This search addresses the pressure at which TaAl2 (P6_222) attains a mean nearest-neighbour distance of 2.73 Å (tolerance 0.01 Å), using LAMMPS at the EAM level. Only the settings 0, 4, 8, 12 and 16 GPa were accessible to the calculations.

An initial run at 4 GPa yields 2.76 Å. The current value was too high. Given that pressure usually brings the atoms closer together, a run at 12 GPa was carried out, and 2.71 Å was found.

A straight line through the last two runs reaches the target at about 8.8 GPa. The nearest available setting, 8 GPa, gives 2.73 Å. The tolerance is therefore satisfied, and the search was completed after three runs.